### Searching crystals of three elements for a wanted formation energy

The goal here is to find, among 10 crystals of three elements, one with a formation energy of -2.67 eV/atom, within 0.10 eV/atom. Candidates were calculated one after another with LDA in Quantum ESPRESSO 7.5. Below, each candidate is listed with its mean nearest-neighbour distance as found in earlier calculations.

| candidate | structure | mean nearest-neighbour distance (Å) |
|---|---|---|
| GaAl3N4 | P-43m | 1.8826 |
| HgAl2Se4 | I-4 | 2.4230 |
| Pd2Pt4Ge3 | Amm2 | 2.4798 |
| ZrGeO3 | Amm2 | 1.9354 |
| MnZn2Ni | P4/mmm | 2.4710 |
| GaIn3P4 | P-43m | 2.4200 |
| MgTiO3 | R-3 | 1.8873 |
| CdAs2O6 | P-31m | 1.8945 |
| SrHfO3 | cubic perovskite | 2.2034 |
| Hf4NbN5 | I4/mmm | 2.2023 |

Earlier results for crystals of three elements show that those with a larger mean nearest-neighbour distance mostly have a higher formation energy. This guides the choice of the next candidate. Starting with Hf4NbN5, the calculated formation energy is -2.04 eV/atom. Too high, so we looked for a smaller mean nearest-neighbour distance. The choice is ZrGeO3, whose mean nearest-neighbour distance is 1.9354 Å, and the result is -2.64 eV/atom. The search is finished: this is the crystal that was sought, found after two runs.